Finding the strain along [001] under uniaxial stress that gives Sr3V2O7 (I4/mmm) the wanted uniaxial stress

Using PBEsol in SIESTA 5.4.2, we look for the strain along [001] under uniaxial stress at which the uniaxial stress of Sr3V2O7 (I4/mmm) equals −2.396 GPa to within 0.500 GPa. Keep in mind that calculations are available only at -2, -1, +1 and +2 %, so the answer has to be one of these settings.

Starting at +2 %, we find 4.391 GPa. So far the result is too high. Recall that more stretching needs more tensile stress. Following that, we try +1 % next and obtain 2.294 GPa. The linear estimate through the last two runs is about −1.2 %. At −1 %, the nearest setting available, the result is −2.458 GPa. That is close enough to the target of −2.396 GPa, and the search ends after three runs.